## Target mean nearest-neighbour distance of SiC (wurtzite): scan over biaxial strain in the (0001) plane

The task was to find the biaxial strain in the (0001) plane at which the mean nearest-neighbour distance of SiC (wurtzite) reached 1.9114 Å, within 0.0006 Å. This was answered with calculations using PBE in VASP 6.6.1. Only the settings 0, +1, +2 and +3 % were accessible to the calculations.

Starting at 0 %, the calculation returned 1.8929 Å.

So far the value had been too low. It is established that stretching a crystal usually moves its atoms apart, so +1 % was chosen for the next run, and it gave 1.9075 Å.

That moved toward the target without reaching it, and we continued to +2 %, which gave 1.9115 Å.

This was close enough to the target, and we stopped the search at that point.